Here we search 12 crystals that contain carbon for one with a density of 8.33 g/cm³, with a tolerance of 0.20 g/cm³. Each step is an SCAN calculation in VASP 6.6.1 for a single candidate. For every candidate, the mean atomic mass is already known. The table lists it.

| candidate | mean atomic mass (u) |
|---|---|
| ZrSi4C5 (P3m1) | 26.4 |
| Zr3C2 (R3m) | 59.5 |
| NbMoCN (Pmm2) | 53.7 |
| ZrC (P6_3/mmc) | 51.6 |
| MoSiC2 (P-4m2) | 37.0 |
| Si3Ge2C3 (Cmm2) | 33.2 |
| SnC (wurtzite) | 65.4 |
| Ti4AlInC2 (P-6m2) | 44.7 |
| Nb2SnC (P6_3/mmc) | 79.1 |
| Si2C (I4_1/amd) | 22.7 |
| W2SiC (Pmm2) | 101.9 |
| TiMoC (R3m) | 51.9 |

A useful pattern from earlier results: among crystals that contain carbon, a higher mean atomic mass mostly comes with a higher density. We will use this as a guide.

To begin, we take ZrSi4C5, which gives 3.83 g/cm³. To bring the value up toward the target, we try SnC, with a higher mean atomic mass of 65.4 u. The result is 6.72 g/cm³. A linear estimate from the last two results suggests a mean atomic mass of about 87.1 u. Among the crystals still left, Nb2SnC is nearest, at 79.1 u. Its result is 8.36 g/cm³. This is within the tolerance of the target, so this crystal is the one we were looking for.